Determination of the share of Ge replaced by Sn yielding a specified lattice parameter c for ZnGeO3 (Ibam)

Calculations with rigid-ion Morse in LAMMPS 22 Jul 2025 were used to find the share of Ge replaced by Sn at which ZnGeO3 (Ibam) attains a lattice parameter c of 5.616 Å, within 0.010 Å. Only the values 0, 25, 50 and 75 % can be sampled in the calculations.

The search was begun at 25 %, where 5.650 Å was obtained. The result exceeds the target. Since one run cannot indicate the direction, a further run was made at 50 %, which yielded 5.710 Å. A linear estimate from the last two runs places the target near 11 %. The run was made at 0 %, the closest setting available, and gave 5.585 Å. The search was concluded without success. Neighbouring settings 0 % and 25 % give results on either side of 5.616 Å, but outside the tolerance. A linear estimate puts the target at roughly 12 %, while the best available result is 5.585 Å, for 0 %.